For Co4NiGe (P-6m2), the question is which pressure brings the mean nearest-neighbour distance to 2.284 Å within 0.001 Å. Calculations with PBEsol in VASP were used to find out. Because the available runs cover just 0, 2.5, 5 and 7.5 GPa, the question can only be answered to the resolution of these settings.

A first run was made at 0 GPa, and the result is 2.291 Å. It is known that pressure usually brings the atoms closer together. As the result up to this point was too high, this pointed towards 5 GPa, which gave 2.277 Å.

A straight line through the last two runs reaches the target at about 2.5 GPa. The nearest available setting is 2.5 GPa, which gives 2.284 Å. This lies close enough to the target of 2.284 Å, and the search was therefore stopped after three runs.

For reference, every run is summarised in the following table in the order it was performed.

\begin{tabular}{lr}
\hline
pressure (GPa) & mean nearest-neighbour distance (Å) \\
\hline
0 & 2.291 \\
5 & 2.277 \\
2.5 & 2.284 \\
\hline
\end{tabular}